**Searching crystals that contain vanadium for a target formation energy**

The task is to find which of 12 crystals that contain vanadium has a formation energy of −1.7539 eV/atom, within 0.1000 eV/atom. We calculate the formation energy for one candidate at a time with r2SCAN in VASP.

Here are the mean nearest-neighbour distances of the candidates, all from earlier calculations.

```json
[
  {"candidate": "HfTiV2Si4", "structure": "R3m", "mean nearest-neighbour distance (Å)": 2.4986},
  {"candidate": "VCdO3", "structure": "Cmmm", "mean nearest-neighbour distance (Å)": 1.8935},
  {"candidate": "BaNaVF6", "structure": "P312", "mean nearest-neighbour distance (Å)": 2.0563},
  {"candidate": "Ta5VC6", "structure": "P-3m1", "mean nearest-neighbour distance (Å)": 2.2034},
  {"candidate": "TaVCN", "structure": "R-3m", "mean nearest-neighbour distance (Å)": 2.1151},
  {"candidate": "HfTiV4H8", "structure": "I-4", "mean nearest-neighbour distance (Å)": 1.8162},
  {"candidate": "Ta2VC3", "structure": "Immm", "mean nearest-neighbour distance (Å)": 2.1709},
  {"candidate": "YNb2V4Sn6", "structure": "C222", "mean nearest-neighbour distance (Å)": 2.8412},
  {"candidate": "V4GaS8", "structure": "F-43m", "mean nearest-neighbour distance (Å)": 2.2909},
  {"candidate": "Ti3VSi8", "structure": "Amm2", "mean nearest-neighbour distance (Å)": 2.4744},
  {"candidate": "TaVO4", "structure": "Cmmm", "mean nearest-neighbour distance (Å)": 1.9866},
  {"candidate": "Nb2VSbO10", "structure": "Pm", "mean nearest-neighbour distance (Å)": 1.8614}
]
```

Earlier results for crystals that contain vanadium show that those with a larger mean nearest-neighbour distance mostly have a higher formation energy. We use this to guide the choice. We start with TaVCN, which gives −0.8776 eV/atom. To bring the result down, we choose VCdO3, whose mean nearest-neighbour distance of 1.8935 Å is smaller. Its result is −1.7902 eV/atom. That matches the target within the tolerance, and the search ends with this crystal.